In this search, the setting that changes is the biaxial strain in the (0001) plane, and the goal is a volume per atom of 9.44 Å³ for Mg2ZnO3 (P-3m1), within 0.02 Å³. All runs use PET-OMAD-S+D3(BJ) in UPET 0.3.1. The calculations can only be carried out at a fixed set of settings, namely -1.2, 0, +1.2 and +2.4 %.

We begin at 0 %, which gives 9.27 Å³.
It is known that stretching a crystal usually gives it more volume. Because the result obtained so far is too low, the next run uses +2.4 %, and it yields 9.59 Å³.
A linear estimate from the last two runs puts the target near +1.3 %. The nearest setting we can use is +1.2 %, and it yields 9.43 Å³.
This result is within the tolerance, which brings the search to an end.